Which of 11 crystals of space group Pmm2 has a minimum direct gap of 1.57 eV, within 0.10 eV? We calculate the minimum direct gap with LAK in VASP 6.6.1, one candidate at a time.

The starting point is the formation energy of each candidate, which earlier calculations supply as follows.

| candidate | formation energy (eV/atom) |
|---|---|
| Ca3SbAs | -1.001 |
| Ba2ScTaO6 | -3.504 |
| KYSO | -2.351 |
| BaPbPBr | -1.036 |
| CdHgSeS | -0.470 |
| KScSn2O6 | -2.321 |
| GaIn3As2P2 | -0.455 |
| CaHf2PbO6 | -3.298 |
| SrHf2PbO6 | -3.347 |
| ScTaPb2O6 | -2.697 |
| In3BAs2P2 | -0.172 |

The choice of the next candidate follows a trend seen in earlier results for crystals of space group Pmm2: a higher formation energy mostly comes with a smaller minimum direct gap.

The first candidate is CdHgSeS, and its minimum direct gap comes out as 0.45 eV. Too low a value calls for a lower formation energy. With -1.036 eV/atom, BaPbPBr fits, and its calculation yields 1.17 eV. This result is too low, so we turn to a crystal with a lower formation energy: KScSn2O6, whose formation energy is -2.321 eV/atom. It gives 2.48 eV. After three runs, the search ends without a match. The results so far, together with the rule that guides the search, place the wanted crystal at a formation energy between -2.321 eV/atom and -1.036 eV/atom, but none of the untried candidates falls in that range. The closest result belongs to BaPbPBr, at 1.17 eV.